# Screening of crystals with the rock-salt structure for a chosen value of the minimum direct gap

Using FLEUR MaX-R8.1 at the LDA level, I search 11 crystals with the rock-salt structure for a minimum direct gap of 2.3 eV, with a tolerance of 0.1 eV, calculating one candidate at a time. For the crystal structures, I relied on a prior relaxation performed with PBE. For guidance, the table below gives the known mean atomic mass of each candidate.

```
candidate  mean atomic mass (u)
NaH                          12
SrO                          52
TlCl                        120
PbS                         120
NaBr                         51
CaS                          36
CsCl                         84
BaO                          77
NaCl                         29
AlN                          20
KCl                          37
```

In earlier results for crystals with the rock-salt structure, candidates with a higher mean atomic mass mostly showed a smaller minimum direct gap. I choose the next candidate accordingly.

1. I begin with NaCl and find a minimum direct gap of 4.6 eV.
2. The result exceeds the target. I therefore choose CsCl, whose mean atomic mass is higher at 84 u, and obtain 4.4 eV.
3. Since the value is too high, the next candidate should have a higher mean atomic mass. I take TlCl (120 u), which yields 2.3 eV.

I therefore take this crystal as the one I was looking for, since its result meets the target within the tolerance. In total I made three runs.